The question is which of 11 crystals of space group I-4m2 has a c-axis product of resistivity and mean free path of 6.8 ×10⁻¹⁶ Ω m², to within 0.4 ×10⁻¹⁶ Ω m². The c-axis product of resistivity and mean free path is calculated for one candidate at a time with PBEsol in Quantum ESPRESSO.

For each candidate, the volume per atom from previous calculations is listed below.

```
candidate  volume per atom (Å³)
AlCuRu2                  12.974
WMoC                     12.117
AlCuAg2                  14.799
AlCuAu2                  14.874
TiWC                     12.627
PdPtGe                   16.216
TiMoC                    12.616
AlCuPt2                  13.829
VMoC                     11.582
PdSiGe                   16.845
TiSiC                    11.541
```

Earlier results for crystals of space group I-4m2 show that those with a larger volume per atom mostly have a smaller c-axis product of resistivity and mean free path, which guides the choice here.

We begin with AlCuAg2. Its c-axis product of resistivity and mean free path is calculated as 11.4 ×10⁻¹⁶ Ω m². Too high. Moving to a larger volume per atom, we try PdPtGe (16.216 Å³), which gives 6.6 ×10⁻¹⁶ Ω m². This crystal is the one sought, and the search ends.